Using Quantum ESPRESSO and PBEsol, the defect formation energy of 11 zirconium vacancies is calculated one candidate at a time until a value of 3.040 eV within 0.200 eV is found. For each candidate, the outward shift of the neighbours has been obtained in earlier calculations. The values are as follows.

| candidate | crystal structure | defect | mean outward shift of neighbours (Å) |
|---|---|---|---|
| Zr4Al2CN | P-3m1 | Zr vacancy (next to 3 C), cell of 31 atoms | 0.12 |
| ZrCo2Si2 | I4/mmm | Zr vacancy, cell of 24 atoms | 0.00 |
| Zr2HfTiN4 | R3m | Zr vacancy (site 2 of 2), cell of 31 atoms | 0.07 |
| ZrHfCN | P3m1 | Zr vacancy, cell of 35 atoms | 0.11 |
| Zr3Hg | Pm-3n | Zr vacancy, cell of 31 atoms | −0.03 |
| ZrC | rock salt | Zr vacancy, cell of 53 atoms | 0.10 |
| Zr | hcp | Zr vacancy, cell of 35 atoms | −0.02 |
| Zr4Ru2N | Fd-3m | Zr vacancy (6-fold site), cell of 27 atoms | −0.15 |
| ZrCuSi2 | P4/nmm | Zr vacancy, cell of 31 atoms | −0.06 |
| Zr2TiN3 | P-3m1 | Zr vacancy, cell of 23 atoms | 0.07 |
| ZrZn2 | cubic Laves | Zr vacancy, cell of 23 atoms | −0.02 |

Earlier results for zirconium vacancies show that those with a larger outward shift of the neighbours mostly have a higher defect formation energy. For zirconium vacancies, this is used to guide the choice. Calculation of the first candidate, the Zr vacancy in Zr2TiN3, yields 3.568 eV. As the last value lies above the target, the Zr vacancy in ZrCo2Si2, with a smaller outward shift of the neighbours of 0.00 Å, follows. It yields 4.582 eV. For the Zr vacancy in ZrCo2Si2, the result departs from the target, against the expected tendency. This shows that more than the outward shift of the neighbours is involved. The search proceeds. With the result too high, the Zr vacancy in ZrCuSi2 is calculated next, as its outward shift of the neighbours of −0.06 Å is smaller. The value obtained is 4.861 eV. The result for the Zr vacancy in ZrCuSi2 moved away from the target, against the rule of thumb, so the outward shift of the neighbours is not all that counts. The search is continued. A smaller outward shift of the neighbours is sought because the last value is too high. The candidate the Zr vacancy in Zr4Ru2N (−0.15 Å) is taken and gives 3.097 eV. The crystal sought is thereby found, and no further candidates are examined.